## Finding a crystal with a set Fermi velocity among crystals of space group Pmm2

I search 9 crystals of space group Pmm2 for a Fermi velocity of 2.5 ×10⁵ m/s ± 0.2 ×10⁵ m/s, calculating one candidate after another with MS2 in VASP. Before these calculations, all structures were relaxed with PBE. The table shows the mean atomic mass, which is known for all candidates.

| candidate | mean atomic mass (u) |
|---|---|
| CoPdSiGe | 66.5 |
| CoNiSiGe | 54.6 |
| SnGeSiC | 57.9 |
| HfSiSnC | 84.3 |
| RuWCN | 77.7 |
| CoIrSiGe | 88.0 |
| SiSnPbC | 91.5 |
| Ti2BrN | 47.4 |
| CoPtSiGe | 88.7 |

Within crystals of space group Pmm2, earlier results link a higher mean atomic mass to a higher Fermi velocity in most cases. I let this steer the search.

The search begins with RuWCN, with a Fermi velocity of 3.8 ×10⁵ m/s.

Above the target, so the next candidate should have a lower mean atomic mass. CoPdSiGe, at 66.5 u, gives 3.9 ×10⁵ m/s.

Against the rule of thumb, CoPdSiGe moved the value away from the target. The mean atomic mass does not decide everything. We are above the target. So we look for a lower mean atomic mass. CoNiSiGe, at 54.6 u, gives 3.5 ×10⁵ m/s.

The result is above the target. Next is Ti2BrN, whose mean atomic mass is lower at 47.4 u. It gives 2.4 ×10⁵ m/s.

This crystal fits the requirement. Search complete.